**Target volume per atom of Ti2InC (P6_3/mmc): determination of the pressure**

Target: a volume per atom of 14.15 Å³ for Ti2InC (P6_3/mmc), within 0.05 Å³, set by pressure. Runs use PET-OMAD-S in UPET 0.3.1. The accessible settings are limited to 0, 2.5, 5, 7.5 and 10 GPa.

A first run at 0 GPa yields 14.66 Å³. So far the value is too high, and pressure lowers the volume per atom. This points to 2.5 GPa, which gives 14.39 Å³.

The last two runs, joined by a straight line, reach the target at about 4.7 GPa. The run at 5 GPa, the nearest setting, yields 14.14 Å³. The target 14.15 Å³ is met within the tolerance, which ends the search after three runs.